For Co4Rh (R-3m), the strain along [0001] under uniaxial stress is sought at which the density comes to 9.55 g/cm³ (within 0.01 g/cm³). Calculations with PET-OMat-S in UPET were used for this. Calculations can be carried out at 0, +0.5, +1 and +1.5 % only.

At 0 %, a value of 9.60 g/cm³ is obtained. The value so far is too high. Since stretching a crystal usually lowers its density, the next run uses +0.5 %, which gives 9.57 g/cm³. From a straight line through the two most recent results, the target should be met near +0.83 %. The run was made at +1 %, the nearest possible setting, giving 9.54 g/cm³. That lies within the tolerance, and no further runs were needed.